### Ag2I3 (R-3c): mean nearest-neighbour distance as controlled by pressure

The aim is to find the pressure at which Ag2I3 (R-3c) has a mean nearest-neighbour distance of 2.872 Å (tolerance 0.006 Å). Calculations were run with PBE in VASP. The available settings are limited to 0, 2, 4 and 8 GPa.

Starting at 0 GPa, the value obtained is 2.982 Å. The value so far is too high. Since pressure usually brings the atoms closer together, the next run used 4 GPa, which gave 2.900 Å.

The direction was correct but the step too short. A run at 8 GPa returns 2.869 Å. This is within the tolerance of the target, so the search ends here.